### Strain along [1-100] under uniaxial stress needed for a given uniaxial stress in Al10WMo (P312)

The question here is at which strain along [1-100] under uniaxial stress the uniaxial stress of Al10WMo (P312) reaches −1.122 GPa, within 0.200 GPa. It is answered with PBE calculations in VASP 6.6.1. Calculations for this entry are available only at -1, -0.5, +0.5 and +1 %.

The first run, at +0.5 %, gives 1.018 GPa. Given that more stretching needs more tensile stress, a result that is too high calls for a move toward −0.5 %. The run there gives −1.065 GPa. The value is close enough to the target of −1.122 GPa, which ends the search after two runs.